One of 12 crystals of three elements is to be found whose maximum zone-centre phonon frequency without LO shift is 462.70 cm⁻¹, to within 20.00 cm⁻¹. LAK calculations in VASP 6.6.1 treat one candidate at a time.

Each candidate's mean atomic mass, known in advance, is given below.

```
candidate                  mean atomic mass (u)
CaCdO2 (P4/mmm)                            46.1
TiGeO3 (cubic perovskite)                  33.7
Ca2AuN (Heusler)                           72.8
NbAlO4 (P-4m2)                             30.6
In2AsP (P-4m2)                             83.9
YAlN2 (P4/mmm)                             36.0
SnSiO4 (F-43m)                             35.1
YGaN2 (P-4m2)                              46.7
Mg3Ag2Se4 (P-43m)                          67.2
AgNbO3 (cubic perovskite)                  49.8
K2IBr (P4/mmm)                             71.2
SnPbO3 (cubic perovskite)                  74.8
```

The choice uses a trend from earlier results for crystals of three elements: where the mean atomic mass is higher, the maximum zone-centre phonon frequency without LO shift is mostly lower. For K2IBr, the first candidate, the maximum zone-centre phonon frequency without LO shift is 145.18 cm⁻¹. Since the value is too low, the next candidate has a lower mean atomic mass: AgNbO3, with 49.8 u. Result: 473.95 cm⁻¹. The search is over: this is the crystal sought. Total: two runs.